Screening of crystals that contain platinum for a target density

Among 10 crystals that contain platinum, a crystal with a density of 13.947 g/cm³ (tolerance 0.300 g/cm³) was sought. Each candidate was calculated in turn with PET-OMat-S in UPET.

For all candidates, the mean atomic mass was available beforehand, as listed below.

| candidate | structure | mean atomic mass (u) |
|---|---|---|
| NiPtGe2 | P2_1/c | 100 |
| CoPt5Si2Ge | Amm2 | 129 |
| Co2Ni4Pt3 | C2/m | 104 |
| Al2CoPt | P2_1 | 77 |
| PtMo | Pmma | 146 |
| Fe2CoNi2Pt3 | Fmm2 | 109 |
| Ti6PdPt | P4/mmm | 74 |
| Mg2PtSn | P6_3/mmc | 91 |
| VCoPt2Si4 | Pm | 77 |
| Mn3Fe5Pt2 | R-3m | 83 |

Previous results for crystals that contain platinum had shown that a higher mean atomic mass was mostly accompanied by a higher density, and the next pick was based on this.

The initial candidate, PtMo, yielded a density of 15.736 g/cm³. To bring the value down, a lower mean atomic mass was needed. CoPt5Si2Ge, at 129 u, was calculated and returned 14.611 g/cm³. With the result too high, the search moved to a lower mean atomic mass: Fe2CoNi2Pt3 (109 u), which gave 13.784 g/cm³. This crystal fulfilled the target, 13.947 g/cm³, and the search ended after three runs.